A survey of films that contain germanium for a prescribed work function

The search covers 11 films that contain germanium, of which one with a work function of 4.511 eV, to within 0.040 eV, is required. Each candidate is calculated individually with r2SCAN in the unnamed plane-wave code.

Earlier calculations provide the mean nearest-neighbour distance for every candidate, as given in the following table.

| candidate | crystal structure | film | mean nearest-neighbour distance (Å) |
|---|---|---|---|
| YGe3(001) | Cmcm | 7.8 Å | 2.59 |
| ZrFe6Ge4(0001) | R-3m | 6.6 Å | 2.58 |
| Rh2SiGe(010) | Pmc2_1 | 6.4 Å | 2.31 |
| RhGe(001) | P2_13 | 4.8 Å | 2.47 |
| Sc5GeTe4(100) | I4/m | 13.7 Å | 2.76 |
| ScZrGa2Ge2(010) | Amm2 | 7.7 Å | 2.73 |
| Ni2PtRuSi2Ge2(010) | – | 12 Å, Ru at the surface | 2.33 |
| Si13Ge2C5(11-20) | – | 8 Å, Ge at the surface | 2.00 |
| HfTiSi2Ge2(110) | F222 | 4.3 Å | 2.57 |
| Si6GeC(11-20) | R3m | 7.4 Å | 2.16 |
| TaGe2(0001) | – | 9 Å, Ge at the surface | 2.57 |

Previous results for films that contain germanium indicate that the work function is mostly smaller where the mean nearest-neighbour distance is larger. This relation informs the selection.

The first calculation, for YGe3(001), gives a work function of 4.200 eV. The result lies below the target. A candidate with a smaller mean nearest-neighbour distance is therefore selected, namely RhGe(001), at 2.47 Å, and its calculation yields 4.524 eV. With this value, the crystal meets the target of 4.511 eV and the search is complete after two runs.